Among 10 crystals that contain lead, we look for an elastic constant C12 of 13 GPa, give or take 3 GPa. The candidates are calculated one after another using MACE-MPA-0 in MACE. Earlier calculations give the mean nearest-neighbour distance of each candidate, listed below.

```
candidate          structure  mean nearest-neighbour distance (Å)
CrMoPb2O8              I-4m2                                 1.89
Ba3Nb2PbO9             P-3m1                                 2.20
Ca3Li3CdPb              R-3m                                 3.37
Pb7Se5S2                R-3m                                 3.07
HgPbSe2                 R-3m                                 2.97
CaPt6PbO8               Pm-3                                 2.14
ZnPbAsP                 P3m1                                 2.53
Mg2Pb           antifluorite                                 2.99
NbPbAsO6                P312                                 1.97
PbZrO3      cubic perovskite                                 2.28
```

For crystals that contain lead, earlier results suggest a simple guide: a larger mean nearest-neighbour distance usually comes with a lower elastic constant C12.

We start with Ba3Nb2PbO9, whose elastic constant C12 comes out as 63 GPa.

Since the result is above the target, we pick a crystal with a larger mean nearest-neighbour distance, namely HgPbSe2 (2.97 Å). It gives 52 GPa.

Too high. We move to Ca3Li3CdPb, whose mean nearest-neighbour distance is larger at 3.37 Å, and get 12 GPa.

This is close enough, so the search ends with this crystal after three runs.